For ZrBrN (Pmmn), the band gap depends on biaxial strain in the (001) plane. The aim is a value of 2.30 eV, within 0.02 eV. The calculations are done with r2SCAN+D3(BJ) in VASP 6.6.1. The settings at which a calculation may be performed are restricted to -1.6, -0.8, 0, +0.8 and +1.6 %.

At 0 %, the first run yields 2.22 eV. This is too low. One run does not show which way to go. So the second run is at −1.6 %. It gives 2.38 eV. A linear estimate puts the target near −0.80 %. The nearest setting available is −0.8 %. There the result is 2.30 eV. The run at −0.8 % gives 2.30 eV. This meets the target of 2.30 eV. The search took three runs.